**Searching among crystals of space group P4mm for a crystal with a given density**

I want to find, among 11 crystals of space group P4mm, one with a density of 4.9 g/cm³ within 0.2 g/cm³. Each candidate is calculated separately with PBEsol in GPAW.

I use the known mean atomic mass of the candidates, given in the following table.

```
candidate     mean atomic mass (u)
KSnO3                         41.2
Ca6As2Br3Cl3                  52.6
CsRbAgSbI6                   120.9
CaSc2Ge2                      55.0
TiPbSO2                       63.8
Nb2Ge2BiSb                   110.3
MoTeO6                        39.9
InAuTeSe                     129.6
Mn3GaCo3Si                    54.9
Mn3GaCo3Sn                    66.3
Mn3GaCo3Ge                    60.5
```

I choose using a trend from earlier results for crystals of space group P4mm: where the mean atomic mass is higher, the density is mostly higher as well. The first candidate is Mn3GaCo3Ge. Its density is 8.7 g/cm³. To bring the value down I need a lower mean atomic mass, so I calculate MoTeO6 (39.9 u) and find 4.9 g/cm³. The result is within the tolerance, so this is the crystal I wanted.